## Pressure as a route to a target density in Ni3PdGe4 (Pm)

At what pressure does the density of Ni3PdGe4 (Pm) reach 8.34 g/cm³ within 0.02 g/cm³? Runs with PET-OMat-S in UPET 0.3.1 settle this. Calculations are available only at 0, 1.5, 3, 4.5 and 6 GPa, so the answer must be chosen from these settings.

The first run, at 0 GPa, gives 8.25 g/cm³. Because pressure raises the density, a value that is too low calls for a move to 1.5 GPa. That setting gives 8.35 g/cm³. This meets the target of 8.34 g/cm³ within the tolerance, and no further runs are needed.